Searching crystals that contain gold for a wanted density

I looked for a crystal among 9 crystals that contain gold with a density of 13.45 g/cm³ within 0.20 g/cm³, calculating one candidate at a time with PET-OMat-S in UPET.

The table gives the known mean atomic mass of each candidate.

| candidate | structure | mean atomic mass (u) |
|---|---|---|
| AlAu2Sn | P-6m2 | 134.91 |
| Au2Sb | P4/nmm | 171.90 |
| InAuPd2 | Heusler | 131.16 |
| Li2AuGe | F-43m | 70.87 |
| FeAu7 | Im-3m | 179.33 |
| GaAu2Sn2Bi | P-4m2 | 151.68 |
| Fe3Au3O8 | R32 | 63.32 |
| La2AuPt3Si2Sn2 | C2 | 135.36 |
| AuPd3Sn2 | P-3m1 | 125.61 |

Among crystals that contain gold, a higher mean atomic mass has mostly gone with a higher density in earlier results. That guided the choice here. AlAu2Sn comes first. The calculation gives 10.51 g/cm³. The result is below the target, so I took FeAu7, with a higher mean atomic mass of 179.33 u. It gives 17.01 g/cm³. A straight line through the last two results puts the target at a mean atomic mass of about 155.00 u. Of those left, GaAu2Sn2Bi comes nearest (151.68 u), and it gives 9.84 g/cm³. The last two results give a linear estimate of about 165.60 u for the mean atomic mass. Among the remaining candidates, Au2Sb is nearest at 171.90 u. It gives 13.41 g/cm³. This is the crystal I was looking for, so the search ends here.